Target degree of spin polarisation near the Fermi level in crystals of the NiAs type

The question is which of 10 crystals of the NiAs type has a degree of spin polarisation near the Fermi level of 10 %, within 2 %. The degree of spin polarisation near the Fermi level is calculated with PBEsol in Quantum ESPRESSO, one candidate after the other.

For all candidates, the mean atomic mass is known in advance:

\begin{tabular}{lr}
\hline
candidate & mean atomic mass (u) \\
\hline
FeSb & 88.8 \\
CoPd & 82.7 \\
CoRh & 80.9 \\
CrSe & 65.5 \\
FeSi & 42.0 \\
MnSe & 67.0 \\
CrS & 42.0 \\
MnAs & 64.9 \\
FeAs & 65.4 \\
MnSi & 41.5 \\
\hline
\end{tabular}

In earlier results for crystals of the NiAs type, the mean atomic mass and the degree of spin polarisation near the Fermi level mostly rise together. A higher mean atomic mass points to a higher degree of spin polarisation near the Fermi level. This guides the search. First candidate: CrSe. Result: 45 %. Above the target, so we move to a lower mean atomic mass. MnSi has 41.5 u and gives 9 %. The search is complete. This is the crystal it was looking for.